Sought: the strain along [11-20] under uniaxial stress that brings the mean nearest-neighbour distance of TaNbN2 (P-6m2) to 2.207 Å, within 0.001 Å. Each run uses PBEsol in the unnamed plane-wave code. The choice is limited to 0, +1.5, +3 and +4.5 %, since calculations are possible at these settings and at no others.

A first run at 0 % yields 2.212 Å. The search began at the limit of the available settings, and the result there was too high. With only one direction left open, the next run took +1.5 % and returned 2.207 Å. Since the result is within the tolerance, the search ends.